The question was at which shear strain between [100] and [010] the minimum direct gap of Ta2O5 (Cmmm) came to 2.778 eV, within 0.010 eV. This was answered by PBEsol calculations in VASP. The runs were limited to 0, +1.8, +3.6 and +5.4 %. No other settings were possible.

The series began at +5.4 %, with a result of 2.948 eV. The result of the first run, made at an end of the range of settings, was too high. That left only the settings on one side. +1.8 % was tried next and gave 2.773 eV. The result lay within the tolerance, so the search stopped there.